**Candidate search for a given lattice parameter c among crystals with the rutile structure**

Among 10 crystals with the rutile structure, one with a lattice parameter c of 3.830 Å ± 0.030 Å is sought. Each candidate is calculated in turn, using PBE in VASP 6.6.1. The mean atomic mass of each candidate is already known:

```
candidate,mean atomic mass (u)
Ti2N,37
MgF2,21
IrSe2,117
CoF2,32
RuSe2,86
IrO2,75
FeCl2,42
CdF2,50
IrS2,85
CaF2,26
```

The choice relies on earlier results for crystals with the rutile structure: where the mean atomic mass is higher, the lattice parameter c is mostly larger.

1. First candidate: IrO2. Its lattice parameter c is 3.189 Å.
2. The value is too low. IrSe2, with a higher mean atomic mass of 117 u, comes next and gives 3.942 Å.
3. Too high. Next is RuSe2, with the lower mean atomic mass of 86 u, giving 3.863 Å.
4. Above target. IrS2, whose mean atomic mass is lower at 85 u, gives 3.721 Å.

The search ended without a match. The results so far and the search rule place the wanted mean atomic mass between 85 u and 86 u. No untried candidate falls in that range. The closest result was for RuSe2, at 3.863 Å.